# Finding a crystal with a chosen band gap among crystals with the zinc-blende structure

We have 9 crystals with the zinc-blende structure and want one with a band gap of 0.92 eV, give or take 0.07 eV. The band gap is calculated with PBE+SOC, using the unnamed code, for one crystal at a time. The mean atomic mass of all candidates is known beforehand and is given in the table.

| candidate | mean atomic mass (u) |
|---|---|
| ZnTe | 96.5 |
| GaSb | 95.7 |
| AlSb | 74.4 |
| CdS | 72.2 |
| BeTe | 68.3 |
| InN | 64.4 |
| BAs | 42.9 |
| SrO | 51.8 |
| CuI | 95.2 |

Earlier results for crystals with the zinc-blende structure show that those with a higher mean atomic mass mostly have a smaller band gap. We use this to guide the choice. For SrO, our first candidate, the calculation gives 2.48 eV. The result is above the target, so the next candidate should have a higher mean atomic mass. We take GaSb, whose mean atomic mass is 95.7 u, and get 0.00 eV. The linear estimate gives a mean atomic mass of about 79.4 u. The nearest candidate left is AlSb, whose mean atomic mass is 74.4 u, and its result is 1.00 eV. That is too high, so we turn to a crystal with a higher mean atomic mass: CuI, with 95.2 u. It gives 0.95 eV. So this crystal fits the target within the tolerance, and we stop here.